## Worked example: searching crystals of space group P4/mmm for a target effective electron mass

The task: among 11 crystals of space group P4/mmm, find one with an effective electron mass of 0.453 mₑ, give or take 0.020 mₑ. Each candidate is calculated separately with PBEsol, using GPAW 26.7.0.

From earlier calculations we already know the minimum direct gap of every candidate:

```
candidate   minimum direct gap (eV)
RbKZn2F6                      5.200
Ca2HfSnO6                     3.224
Rb2CdPbBr6                    1.791
Ag4Cl3F                       1.885
HfGeSO2                       1.037
Ba3HfSn2O9                    1.858
CsAgF2                        1.701
NaLiH2                        3.755
SrHfAl2O6                     2.735
NaLaTi2O6                     2.154
CsNaPb2I6                     1.160
```

Among crystals of space group P4/mmm, a larger minimum direct gap has mostly gone with a larger effective electron mass in earlier results, which tells us where to look.

We start with Ag4Cl3F, which gives 0.284 mₑ. Since the result is too low, Ca2HfSnO6 comes next. Its minimum direct gap of 3.224 eV is larger. The calculation gives 0.322 mₑ. This is too low, so a crystal with a larger minimum direct gap is chosen next: NaLiH2, with a minimum direct gap of 3.755 eV. It gives 0.444 mₑ. That matches the target of 0.453 mₑ, so the search ends with this crystal.